Search among 11 crystals that contain nitrogen for an elastic constant C13 of 214 GPa (tolerance 6 GPa). Each candidate run separately, MACE-MPA-0 in MACE. Volume per atom for each candidate, from earlier calculations:

| candidate | structure | volume per atom (Å³) |
|---|---|---|
| HfTi3Nb2N6 | P3m1 | 10.384 |
| YSc3AlN5 | R3m | 11.542 |
| TiCrMoN3 | P3m1 | 9.406 |
| HfCrAlN3 | I4mm | 9.915 |
| MgCd2N2 | I4/mmm | 15.246 |
| Sc6InN7 | R-3m | 11.726 |
| HfNb3C2N2 | P-6m2 | 11.330 |
| V2InN | P6_3/mmc | 12.903 |
| AlGa2AsN2 | P3m1 | 14.452 |
| TaAlN2 | P3m1 | 11.804 |
| Zr3MoN4 | P-6m2 | 11.787 |

Among crystals that contain nitrogen, those with a larger volume per atom have mostly had a lower elastic constant C13 in earlier results, so the search uses volume per atom as a guide.

Start with MgCd2N2: 56 GPa. Below target, so smaller volume per atom next: HfTi3Nb2N6, volume per atom 10.384 Å³, gives 215 GPa. That meets the target of 214 GPa, so this crystal is the one looked for. Stopped after two runs.